### Search for the biaxial strain in the (001) plane at which ZrHfTi2O8 (Pm) reaches a given band gap

Goal: a band gap of 3.24 eV for ZrHfTi2O8 (Pm), within 0.01 eV, by varying the biaxial strain in the (001) plane. All runs use PBE in VASP. Runs are possible only at -0.8, 0, +0.8 and +1.6 %.

The search starts at 0 % with a result of 3.28 eV. The result lies above the target, and a single run gives no direction. The run at +0.8 % gives 3.24 eV. With this result inside the tolerance, the search for 3.24 eV is complete.